Out of 10 sheets that contain boron, we want the one with an in-plane Young's modulus of 146.85 N/m, within 3.00 N/m. Calculations use PET-OMat-S in UPET and treat one candidate at a time.

The table below lists the mean nearest-neighbour distance for each candidate, taken from earlier calculations.

| candidate | mean nearest-neighbour distance (Å) |
|---|---|
| AlB3N4 | 1.50 |
| AlBP2 | 1.97 |
| BP | 1.85 |
| BSb | 2.15 |
| AlBAs2 | 2.07 |
| Al3BN4 | 1.62 |
| AlBN2 | 1.54 |
| AlBSb2 | 2.28 |
| GeBTe | 2.16 |
| BAs | 1.96 |

Previous results for sheets that contain boron indicate that the in-plane Young's modulus is mostly lower when the mean nearest-neighbour distance is larger. That helps us choose among the candidates.

For BSb, the first crystal we calculate, the in-plane Young's modulus is 78.30 N/m.

The result is below target, so Al3BN4, with a smaller mean nearest-neighbour distance of 1.62 Å, is next. It gives 130.84 N/m.

As the value falls short of the target, the next candidate is chosen with a smaller mean nearest-neighbour distance. This is AlB3N4 (1.50 Å), which yields 179.78 N/m.

The linear estimate through the last two points is a mean nearest-neighbour distance of about 1.58 Å. We calculate AlBN2, whose mean nearest-neighbour distance of 1.54 Å is closest, and get 145.09 N/m.

We have found the crystal we were looking for, after four runs.